### Candidates among crystals of space group Pm with a prescribed band gap

Calculations with optB86b-vdW in VASP, performed for one candidate at a time, were used to find which of 10 crystals of space group Pm has a band gap of 0.81 eV, within 0.06 eV. Each structure had been relaxed with r2SCAN before the present calculations. The mean atomic mass of each candidate is already known and listed below.

| candidate | mean atomic mass (u) |
|---|---|
| PdPtIr2Si4 | 100 |
| TaNb2SbO10 | 46 |
| TaNb2AsO10 | 43 |
| Nb2CN | 53 |
| Zr4S5O3 | 48 |
| HfTi3Si4 | 54 |
| Ti4Ni3PtSi4 | 56 |
| Ge2SnN4 | 46 |
| TaNb2PO10 | 40 |
| Ni3PtSiGe3 | 77 |

Among crystals of space group Pm, a higher mean atomic mass has mostly gone with a smaller band gap in earlier results. The search was guided by this relation.

With Nb2CN as the first candidate, the band gap is 0.00 eV.

With the value below the target, we turned to TaNb2PO10, whose mean atomic mass is lower at 40 u, giving 1.44 eV.

Next, Zr4S5O3 was chosen for its higher mean atomic mass of 48 u, since the previous value was too high. It yields 0.80 eV.

Accordingly, this is the crystal being sought, found after three runs.